Determination of the pressure that sets the minimum direct gap of CO2 (Cmce)

At which pressure does the minimum direct gap of CO2 (Cmce) come to 7.10 eV, to within 0.02 eV? Calculations with rVV10 in the unnamed code are used to find out. Runs are limited to 0, 0.5, 1 and 2 GPa.

A first calculation at 0 GPa yields 6.77 eV. The first run used a setting at one end of the range, and its result was too low. Only settings on one side of it remain, so 0.5 GPa is run next. It gives 6.87 eV. A straight line through the last two points meets the target at about 1.65 GPa, so the next run is at 2 GPa, the nearest available setting. It gives 7.10 eV. The result is within the tolerance, so no further runs are needed. Total: three runs.